### On the biaxial strain in the (0001) plane required for a given volume per atom of BiTe (P-3m1)

For BiTe (P-3m1), the biaxial strain in the (0001) plane is sought at which the volume per atom equals 33.50 Å³ within a tolerance of 0.02 Å³. The calculations are done with PET-OMat-S+D3(BJ) in UPET. Runs are possible at -1.5, -1, -0.5 and 0 %, and at no intermediate or other setting.

The initial calculation at 0 % yields 33.88 Å³.

With the value too high, the choice of the next setting follows from physics: stretching a crystal usually gives it more volume. The run at -1 % gives 33.63 Å³.

Taking the last two runs and assuming a straight line, the target is expected near -1.52 %. The nearest possible setting is -1.5 %, and it gives 33.51 Å³.

The result agrees with the target of 33.50 Å³ within the tolerance, so the search is complete after three runs.